The goal is a gap between filled and empty levels of 0.5 eV, with a tolerance of 0.1 eV. We go through 10 carbon-doped crystals one at a time and calculate the gap between filled and empty levels with r2SCAN in the unnamed code.

The table below collects the change in volume per atom of the candidates from earlier calculations.

| candidate | crystal structure | defect | change in volume (%) |
|---|---|---|---|
| Ga2AsP | Pmn2_1 | C-doped, cell of 32 atoms | −3.10 |
| Al2AsP | P3m1 | C-doped, cell of 48 atoms | −2.11 |
| Hg2SiGeP4 | I-4 | C-doped, cell of 40 atoms | −2.32 |
| Si | Cmcm | C-doped, cell of 36 atoms | −3.30 |
| ScInN2 | Pmn2_1 | C-doped, cell of 32 atoms | 0.85 |
| Y2ScAlN4 | R-3m | C-doped, cell of 32 atoms | 0.93 |
| PbTiO3 | P4mm | C-doped, cell of 30 atoms | 0.85 |
| GeSn | wurtzite | C-doped, cell of 48 atoms | −2.42 |
| Al3BAs4 | P3m1 | C-doped, cell of 32 atoms | −4.63 |
| CdSiN2 | Pna2_1 | C-doped, cell of 32 atoms | 0.96 |

The choice follows a trend in earlier results for carbon-doped crystals: where the change in volume per atom is larger, the gap between filled and empty levels is mostly larger as well.

First, we calculate C-doped Y2ScAlN4 and obtain 0.3 eV. Since the value is too low, the next choice is C-doped CdSiN2, with a larger change in volume per atom of 0.96 %. The calculation returns 0.5 eV. This crystal matches the target of 0.5 eV, so no further candidate is needed.